To find the biaxial strain in the (001) plane giving Ag3As (Pmm2) a strain normal to the plane of -1.39 % (tolerance 0.30 %), a series of PET-MAD-S 1.6 calculations was carried out in UPET 0.3.1. Results can only be obtained for -2, -1, +1 and +2 %.

The first run, at -2 %, gives 2.62 %. At this stage the result is too high. It is known that a crystal that is stretched in a plane usually gets thinner across it, so the search moved to -1 %, which gave 1.23 %. A straight line through the last two runs reaches the target at about +0.9 %. The nearest available setting is +1 %, which gives -1.19 %. As this is within the tolerance around the target, the search ends.